How the Fermi velocity of Cu3Au (Cu3Au type) depends on pressure: status of the search

I am looking for the pressure at which the Fermi velocity of Cu3Au (Cu3Au type) comes to 8.21 ×10⁵ m/s (within 0.01 ×10⁵ m/s), using PBEsol+SOC in Elk. The starting point was a set of structures relaxed earlier with PBEsol. My runs are restricted to 0, 5, 10, 15 and 20 GPa.

My first calculation was at 0 GPa. The result is 8.08 ×10⁵ m/s. First run: extreme setting, value too low. Remaining settings lie on one side. Run at 5 GPa gives 8.12 ×10⁵ m/s. From a straight line through the two most recent points, the target should be near 16.3 GPa. Running at 15 GPa, the closest available setting, gives 8.21 ×10⁵ m/s. With that, the target of 8.21 ×10⁵ m/s is met within the tolerance, after three runs in total.

The runs described in this report are summarised below in the order they were made.

| pressure (GPa) | mean Fermi velocity (×10⁵ m/s) |
|---|---|
| 0 | 8.08 |
| 5 | 8.12 |
| 15 | 8.21 |